Which of 12 crystals that contain ruthenium has a density of states near the Fermi level of 1.172 states/eV per atom, within 0.050 states/eV per atom? To answer this, the candidates are calculated one at a time with vdW-DF in SIESTA. The crystal structures had been relaxed with PBEsol before these calculations. The following table gives the mean atomic mass of every candidate. This property is known in advance.

<table>
<tr><th>candidate</th><th>structure</th><th>mean atomic mass (u)</th></tr>
<tr><td>Li3RuC4</td><td>Immm</td><td>21.24</td></tr>
<tr><td>AlCoCuRu</td><td>P4mm</td><td>62.63</td></tr>
<tr><td>Sc3RuC4</td><td>Immm</td><td>35.50</td></tr>
<tr><td>CoRu</td><td>R-3m</td><td>80.00</td></tr>
<tr><td>CoNi2PtRu4</td><td>P4/mmm</td><td>96.96</td></tr>
<tr><td>Ga3RuC4</td><td>Immm</td><td>44.79</td></tr>
<tr><td>CoRu</td><td>CsCl type</td><td>80.00</td></tr>
<tr><td>PtRu2</td><td>P-62m</td><td>132.41</td></tr>
<tr><td>CoRu2</td><td>P-62m</td><td>87.02</td></tr>
<tr><td>RuOsB4</td><td>Pmm2</td><td>55.76</td></tr>
<tr><td>CoNiRuSi6</td><td>P3m1</td><td>43.02</td></tr>
<tr><td>CoNiRu</td><td>P2_1/m</td><td>72.90</td></tr>
</table>

Earlier work on crystals that contain ruthenium gives a rule. A higher mean atomic mass mostly means a higher density of states near the Fermi level. The search follows this rule.

The search starts with CoNiRuSi6. It gives 0.354 states/eV per atom. This is too low. So the next candidate should have a higher mean atomic mass. It is CoRu2, with a mean atomic mass of 87.02 u. It gives 1.204 states/eV per atom. This crystal is the one sought. The search took two runs.